Which of the crystals that contain chlorine has the wanted minimum direct gap?

Here the question is which of 11 crystals that contain chlorine has a minimum direct gap of 3.878 eV, within 0.100 eV. To answer it, I calculate the minimum direct gap with PBE+D3(BJ) in the unnamed plane-wave code, one crystal at a time.

The following table lists the formation energy for every candidate, as known from earlier calculations.

| candidate | formation energy (eV/atom) |
|---|---|
| NbCl5 (I4/m) | −1.2781 |
| Sc2PBrCl2 (P2/m) | −1.5576 |
| Sc2Br3Cl3 (R3) | −2.1168 |
| CdCl2 (fluorite) | −1.0105 |
| TiAsCl (P3m1) | −0.9239 |
| ZrHfCl8 (P2) | −1.9434 |
| LuTlAsCl (R3m) | −1.1647 |
| Zr2Cd2P3Cl3 (C2/m) | −0.7982 |
| TiCl4 (C2/c) | −1.6754 |
| CaMgCl4 (C2/m) | −2.2616 |
| HfCl4 (C2/c) | −1.9515 |

I choose the next candidate using a trend from earlier results: in crystals that contain chlorine, a higher formation energy mostly comes with a smaller minimum direct gap.

I begin the search with CdCl2 and obtain a minimum direct gap of 2.457 eV.

That is too low, so I turn to a crystal with a lower formation energy: Sc2PBrCl2, whose formation energy is −1.5576 eV/atom. It gives 1.464 eV.

For Sc2PBrCl2 the result went against the rule of thumb and away from the target. This tells me that more than the formation energy matters, and I go on with the search. To bring the value up, I go to a crystal with a lower formation energy: CaMgCl4 (−2.2616 eV/atom). It gives 5.064 eV.

If I draw a straight line through the last two results, the target falls at a formation energy of about −2.0297 eV/atom. The closest remaining candidate is HfCl4, at −1.9515 eV/atom, and it yields 3.886 eV.

This candidate is the one I wanted, found after four runs.